This section searches for the pressure that gives Co4NiSi10 (Immm) a lattice parameter b of 5.2821 Å, with a tolerance of 0.0030 Å. All runs use r2SCAN, as implemented in VASP. Calculations are available only at 0, 2, 4 and 8 GPa.

The search begins at 2 GPa, with a result of 5.2981 Å.

The value so far is too high. Since pressure usually shortens the lattice parameters, the next setting is 4 GPa, which gives 5.2813 Å. This run is within the tolerance, and the search concludes after two runs.